The aim is to find the strain along [100] under uniaxial stress giving HfTa2NbC4 (Cmmm) a transverse strain of 0.833 %, accurate to 0.080 %. Each run is a PET-OMat-S calculation in UPET. We can run calculations at -3, -1.5, +1.5 and +3 % and at no other settings.

A first calculation at +1.5 % yields -0.392 %. So far the result is too low, and we know that a crystal that is stretched in one direction usually shrinks across it. That points to -3 % as the next setting. It gives 0.782 %. This meets the target of 0.833 % within the tolerance, so no further runs are needed.